Which of 12 crystals of two elements has a formation energy of -0.4809 eV/atom, within 0.1000 eV/atom? Runs with PBEsol+D3(BJ) in Quantum ESPRESSO test one candidate at a time.

For every candidate, the mean atomic mass is known in advance. It is listed below.

```json
[
  {"candidate": "HgSe", "structure": "rock salt", "mean atomic mass (u)": 139.78},
  {"candidate": "SiO2", "structure": "rutile", "mean atomic mass (u)": 20.03},
  {"candidate": "Sb2Te3", "structure": "R-3m", "mean atomic mass (u)": 125.26},
  {"candidate": "Mg3As2", "structure": "Pn-3m", "mean atomic mass (u)": 44.55},
  {"candidate": "HgS", "structure": "rock salt", "mean atomic mass (u)": 116.33},
  {"candidate": "Na2Se", "structure": "antifluorite", "mean atomic mass (u)": 41.65},
  {"candidate": "SiO2", "structure": "P6_222", "mean atomic mass (u)": 20.03},
  {"candidate": "BN", "structure": "wurtzite", "mean atomic mass (u)": 12.41},
  {"candidate": "BP", "structure": "wurtzite", "mean atomic mass (u)": 20.89},
  {"candidate": "SiO2", "structure": "Ama2", "mean atomic mass (u)": 20.03},
  {"candidate": "HgO", "structure": "I4/mmm", "mean atomic mass (u)": 108.29},
  {"candidate": "BAs", "structure": "wurtzite", "mean atomic mass (u)": 42.87}
]
```

Earlier data on crystals of two elements: mean atomic mass and formation energy mostly rise together. So a higher mean atomic mass points to a higher formation energy. This guides the selection.

Run 1 is for BAs. It gives -0.0195 eV/atom. This is too high. The next choice is BP, whose mean atomic mass is lower, at 20.89 u. It gives -0.4423 eV/atom. This crystal meets the target. The search is complete.